Calculations with SevenNet-0 in SevenNet were run on one candidate at a time to find which of 11 films that contain tellurium had a surface energy of 0.23 J/m², within 0.01 J/m². Earlier calculations had already given mean nearest-neighbour distance for every candidate. These values are listed below.

\begin{tabular}{lrrr}
\hline
candidate & crystal structure & film & mean nearest-neighbour distance (Å) \\
\hline
Li2Te(311) & antifluorite & 11.8 Å & 2.6732 \\
Al2TeC(11-20) & R3m & 9.2 Å & 2.0819 \\
Zn5Te4Se(11-20) & R3m & 8.5 Å & 2.5680 \\
Ge6TeSe5(010) & Cm & 11.9 Å & 2.5821 \\
In2TeS(110) & Pmn2\_1 & 7.8 Å & 2.7309 \\
ZnCdTe2(11-20) & P3m1 & 6.6 Å & 2.6809 \\
HgTe(110) & zinc blende & 7.0 Å & 2.8205 \\
In2TeSe(110) & P4/mmm & 9.2 Å & 2.9191 \\
Sn2TeSe(11-20) & R-3m & 4.3 Å & 2.8327 \\
MgZn2Te3(11-20) & P3m1 & 6.7 Å & 2.6562 \\
Hg5TeSe4(100) & I-4m2 & 4.4 Å & 2.6241 \\
\hline
\end{tabular}

For films that contain tellurium, earlier results indicated that surface energy mostly fell as mean nearest-neighbour distance rose, with a larger mean nearest-neighbour distance giving a lower surface energy. Candidates were chosen accordingly.

The first candidate was In2TeSe(110), with a surface energy of 0.09 J/m². Being too low, the value called for a crystal with a smaller mean nearest-neighbour distance. ZnCdTe2(11-20), at 2.6809 Å, was chosen and gave 0.16 J/m². To bring the value up toward the target, Zn5Te4Se(11-20) was taken next for its smaller mean nearest-neighbour distance of 2.5680 Å. The result was 0.20 J/m². Since the last result fell short of the target, Al2TeC(11-20) was tried next, as its mean nearest-neighbour distance of 2.0819 Å was smaller. It gave 0.38 J/m². The search ended without a match. Based on the results so far and the rule that guided the search, the wanted crystal was expected to have a mean nearest-neighbour distance between 2.0819 Å and 2.5680 Å, but none of the untried candidates fell in that range. The closest result was that of Zn5Te4Se(11-20), at 0.20 J/m².